**The pressure that gives Ta2Pb2O7 (Fd-3m) a chosen lattice parameter a**

We seek the pressure for which the lattice parameter a of Ta2Pb2O7 (Fd-3m) equals 10.57 Å within 0.01 Å. The calculations are done with PBE using Quantum ESPRESSO. Runs were possible only at the settings 0, 3, 6 and 12 GPa.

The first run, at 0 GPa, gives 10.81 Å. The result so far is too high. It is known that pressure usually shortens the lattice parameters. The next run therefore uses 3 GPa. It gives 10.74 Å. A straight line through the last two runs reaches the target at about 10.3 GPa. The nearest available setting is 12 GPa. It gives 10.57 Å. The result falls within the tolerance. In total, the search took three runs.